Calculations with LDA in VASP 6.6.1 show at which biaxial strain in the (0001) plane the strain normal to the plane of ScGe2SbTe5 (P3m1) comes to 0.8 %, within 0.2 %. We can compute results at -2, -1, +1 and +2 %, and at no other setting.

We start at +1 %. The result is -0.8 %. A value that is too low calls for a change of setting. Since a crystal that is stretched in a plane usually gets thinner across it, the change went toward -1 %. This gave 0.9 %. This matches the target within the tolerance, so the search ends after two runs.